# Screening crystals of two elements by density

The question is which of 12 crystals of two elements has a density of 2.6 g/cm³, within 0.4 g/cm³. We calculate the density one candidate at a time with PBEsol in Quantum ESPRESSO.

We already have the mean atomic mass for all candidates, as shown in the table.

<table>
<tr><th>candidate</th><th>structure</th><th>mean atomic mass (u)</th></tr>
<tr><td>Ti8Cr</td><td>I4/mmm</td><td>48.33</td></tr>
<tr><td>TaRu</td><td>Imma</td><td>141.01</td></tr>
<tr><td>Ni3Si</td><td>Cu3Au type</td><td>51.04</td></tr>
<tr><td>YP</td><td>CsCl type</td><td>59.94</td></tr>
<tr><td>LaSi</td><td>Pnma</td><td>83.50</td></tr>
<tr><td>W3Mo</td><td>Pm-3n</td><td>161.87</td></tr>
<tr><td>AlCu</td><td>WC type</td><td>45.26</td></tr>
<tr><td>RbO</td><td>P6_3/mmc</td><td>50.73</td></tr>
<tr><td>Si5Ge</td><td>Cm</td><td>35.51</td></tr>
<tr><td>NbV</td><td>Cmmm</td><td>71.92</td></tr>
<tr><td>Ti3Hg</td><td>Cu3Au type</td><td>86.05</td></tr>
<tr><td>NbN</td><td>I4_1md</td><td>53.46</td></tr>
</table>

For crystals of two elements, earlier results point to a trend: the mean atomic mass and the density mostly rise together. So a higher mean atomic mass suggests a higher density, and we pick accordingly.

The first candidate is NbN, and its density comes out at 8.3 g/cm³. Above target, so on to Si5Ge, where the mean atomic mass is lower (35.51 u). It gives 2.7 g/cm³. This is the crystal we were looking for, so the search stops after two runs.